Searching among crystals of space group Fmm2 that contain chlorine for a chosen formation energy

Which of 9 crystals of space group Fmm2 that contain chlorine has a formation energy of -0.1028 eV/atom, within 0.0100 eV/atom? To answer this, the formation energy of one candidate after another is calculated with PBE in GPAW 26.7.0. Previous calculations supply the mean nearest-neighbour distance of all candidates, as shown in the table below.

| candidate | mean nearest-neighbour distance (Å) |
|---|---|
| Rb2Au2I3Cl3 | 2.744 |
| K2Au2I3Cl3 | 2.674 |
| Cs2Au2I3Cl3 | 2.794 |
| Cs2SnI3Cl3 | 2.966 |
| Cs2AgAuI3Cl3 | 2.817 |
| Cu3AsP2Cl2 | 2.315 |
| K2WBr3Cl3 | 2.703 |
| K2ReI3Cl3 | 2.804 |
| Cs2Au2Br3Cl3 | 2.720 |

Among crystals of space group Fmm2 that contain chlorine, a larger mean nearest-neighbour distance has mostly gone together with a lower formation energy in earlier results, and the search uses this as a guide.

The first candidate is Cs2Au2Br3Cl3, and its formation energy comes out as -1.0384 eV/atom.

To raise the value toward the target, we move to a smaller mean nearest-neighbour distance with K2Au2I3Cl3, whose mean nearest-neighbour distance is 2.674 Å. Its result is -0.8916 eV/atom.

The result lies below the target, so the next choice is Cu3AsP2Cl2, with a smaller mean nearest-neighbour distance of 2.315 Å. This gives -0.1022 eV/atom.

This crystal is therefore the one that was looked for, and the search ends here.